Which of the 15 crystals that contain chromium reaches a density of states near the Fermi level of 1.06 states/eV per atom, within 0.03 states/eV per atom? To answer this, PBEsol calculations in SIESTA 5.4.2 are run for one candidate at a time. Before these calculations, all structures were relaxed with PBE.

Already known for all candidates, the mean atomic mass is listed below.

```
candidate           mean atomic mass (u)
ZrTi2Cr2N5 (R3m)                      36
Ba2CrNiO6 (P4/mmm)                    48
ZrTiCrN3 (Imm2)                       39
CrFeB8 (C2/m)                         19
CrHI (P6_3/mmc)                       60
CrTe (NiAs type)                      90
TiCrMo2B4 (Amm2)                      42
CrRe2 (P-3m1)                        141
Cr3Ge (Pm-3n)                         57
Ca2CrO4 (I4/mmm)                      28
TiCrPb2O6 (P4/mmm)                    61
TaCr2CN2 (Amm2)                       54
VCrO4 (Cmmm)                          28
Li2CrFeO4 (I-4m2)                     23
CrSb (NiAs type)                      87
```

Earlier results for crystals that contain chromium show that those with a higher mean atomic mass mostly have a higher density of states near the Fermi level, and this guides the choice.

1. For Ba2CrNiO6, the first candidate, the density of states near the Fermi level comes out as 0.64 states/eV per atom.
2. The value lies below the target, so the search turns to a higher mean atomic mass and takes CrSb, at 87 u. This gives 0.53 states/eV per atom.
3. With CrSb, the result moves away from the target, so the mean atomic mass cannot be all that matters. The search proceeds. Since the result is below the target, the next candidate has a higher mean atomic mass. The choice is CrRe2 (141 u), which gives 1.06 states/eV per atom.

This crystal is the one the search was looking for, found after three runs.